For CdS (wurtzite), the strain along [0001] under uniaxial stress giving a lattice thermal conductivity at 300 K of 13.6 W/(m K), to within 0.1 W/(m K), was sought through a series of calculations with PBEsol in the unnamed plane-wave code. Only the settings -2, -1, 0, +1 and +2 % were open to calculation.

A first calculation at 0 % yielded 14.5 W/(m K). Because the value was too high and the direction of change was not yet known, −2 % was tried next, with a result of 13.6 W/(m K). This lay within the tolerance, and no further settings were tried.